Finding the biaxial strain in its plane at which MoSeS (single layer) reaches a target minimum direct gap

For MoSeS (single layer), we searched for the biaxial strain in its plane yielding a minimum direct gap of 1.508 eV within 0.020 eV, with each run calculated at the rSCAN level in VASP 6.6.1. Runs can be carried out only at -2, -1, 0, +1 and +2 %, with no intermediate settings.

Starting at 0 %, we obtain 1.612 eV.

This is too high, and since a single run does not show which direction to take, a second run was made at +2 %, giving 1.416 eV.

According to a linear estimate from the last two runs, the target is reached at about +1.1 %. At +1 %, the closest available setting, we find 1.515 eV.

The value is within the tolerance, which ends the search.